Locating a prescribed effective electron mass among crystals that contain arsenic

This section reports on a search among 9 crystals that contain arsenic for one with an effective electron mass of 0.9 mₑ, with a tolerance of 0.1 mₑ. Each candidate is calculated in turn with LDA in GPAW. For each candidate, the minimum direct gap has been determined in earlier calculations. These values are as follows.

| candidate | minimum direct gap (eV) |
|---|---|
| GaBAsN (P-6m2) | 0.8 |
| TiRhAs (half-Heusler) | 1.8 |
| ZrRhAs (half-Heusler) | 1.5 |
| Al3CuAs2Te2 (P-4m2) | 0.8 |
| AlGaSbAs (P3m1) | 0.3 |
| Al3CuAs2Se2 (P-4m2) | 1.0 |
| HfRhAs (half-Heusler) | 0.5 |
| TiCoAs (half-Heusler) | 2.2 |
| SrLiAs (P-6m2) | 0.8 |

Within crystals that contain arsenic, earlier results suggest that the effective electron mass is mostly larger where the minimum direct gap is larger. The candidates are chosen with this in mind.

1. The first candidate is AlGaSbAs, whose effective electron mass comes out as 0.1 mₑ.
2. Since the value falls short of the target, the next candidate was chosen with a larger minimum direct gap. This is TiRhAs, at 1.8 eV, and the result was 0.6 mₑ.
3. The last result is too low, so a crystal with a larger minimum direct gap was taken next: TiCoAs, with a minimum direct gap of 2.2 eV. It gave 1.0 mₑ.

This crystal meets the requirement, and the search is accordingly closed.